Matching a wanted minimum direct gap within crystals of space group I4/mmm

Using PBE in Elk, we calculate the minimum direct gap of 9 crystals of space group I4/mmm one after the other until one of them comes within 0.20 eV of 0.95 eV. Before these calculations, the structures were relaxed with a different method, PBEsol. Each candidate's mean atomic mass is already available and is shown in the table.

| candidate | mean atomic mass (u) |
|---|---|
| Ca4Bi2O | 84.9 |
| CsBrF | 77.3 |
| Na2MgF4 | 20.9 |
| BaAg2Se2 | 102.2 |
| K2MgF4 | 25.5 |
| Zr2TiO6 | 36.3 |
| NaBrF | 40.6 |
| Rb2MgF4 | 38.7 |
| Sr2TiO4 | 41.0 |

In crystals of space group I4/mmm, as earlier results show, the minimum direct gap mostly decreases as the mean atomic mass becomes higher. This served as our guide in the search.

The first candidate is K2MgF4, and its minimum direct gap comes out as 6.89 eV. The result is above the target. We therefore pick Ca4Bi2O, whose mean atomic mass is higher at 84.9 u, and obtain 1.06 eV. This crystal therefore meets the requirement, which completes the search after two runs.